**Progress report: searching crystals of space group P31m that contain sulfur for a chosen density**

We are looking for a crystal among 17 crystals of space group P31m that contain sulfur whose density is 5.401 g/cm³, to within 0.100 g/cm³. Each candidate is calculated with PBE+D3(BJ) in VASP, one after the other. The following table lists the mean atomic mass of each candidate, known before the search.

```
candidate      mean atomic mass (u)
Al4TeSe2S                        53
Al4Te2SeS                        59
Ga3In9Te5Se6S                    99
GaIn3TeSe2S                      91
Ga6In6Te2Se9S                    88
Mg3Zn2CdSe3S3                    54
Ga6In6TeSe5S6                    76
Hf6Te5SeS6                      110
Pt3Se5S                         112
Hf3TeSe2S3                      102
Ga3In9Te2Se9S                    93
Ga3In9TeSe9S2                    89
Ga6In6TeSe9S2                    84
Ga3In9TeSe6S5                    84
Ga2In2TeSeS2                     80
Hf3Te2SeS3                      107
Ge2SnSe3S3                       66
```

For crystals of space group P31m that contain sulfur, previous results suggest that the mean atomic mass and the density tend to rise together: a higher mean atomic mass mostly means a higher density. The search makes use of this. Our first calculation was for Ga6In6Te2Se9S. Its density is 5.234 g/cm³. Since the value is too low, we picked GaIn3TeSe2S, which has a higher mean atomic mass of 91 u. The result is 5.197 g/cm³. Here the rule of thumb fails. GaIn3TeSe2S moves away from the target, so more than the mean atomic mass matters. Since the value is too low, we picked Ga3In9Te2Se9S, which has a higher mean atomic mass of 93 u. The result is 5.385 g/cm³. This crystal meets the target within the tolerance, so no further candidates were needed after three runs.